The maximum zone-centre phonon frequency without LO shift of HgI2 (P4_2/nmc) as a function of biaxial strain in the (001) plane

We seek the biaxial strain in the (001) plane for which the calculated maximum zone-centre phonon frequency without LO shift of HgI2 (P4_2/nmc) equals 133.04 cm⁻¹ within 0.60 cm⁻¹. All runs use PBE+D3(BJ) in VASP. Only the settings -2.4, -1.2, 0, +1.2 and +2.4 % can be computed.

The search starts at +1.2 %. The result there is 129.78 cm⁻¹.

The target is higher than this. A second run, at -1.2 %, is needed to see in which direction to proceed, and it gives 135.83 cm⁻¹.

A straight line through the last two runs reaches the target at about -0.1 %. The nearest available setting is 0 %, which gives 132.89 cm⁻¹.

Since this value is within the tolerance, no further run is needed. In total, the search took three runs.